We look for the biaxial strain in the (0001) plane that brings the band gap of Mo2TeSe3 (P3m1) to 0.567 eV, allowing a tolerance of 0.006 eV. The calculations use PBE+D3(BJ) in VASP. Since calculations could be done at -1.6, -0.8, 0, +0.8 and +1.6 % only, the question must be answered among these values.

A first calculation at +0.8 % yields 0.549 eV. We are below the target, but one result is not enough to fix the direction. A run at 0 % gives 0.569 eV. This lies within the tolerance, so 0.567 eV counts as reached after two runs in total.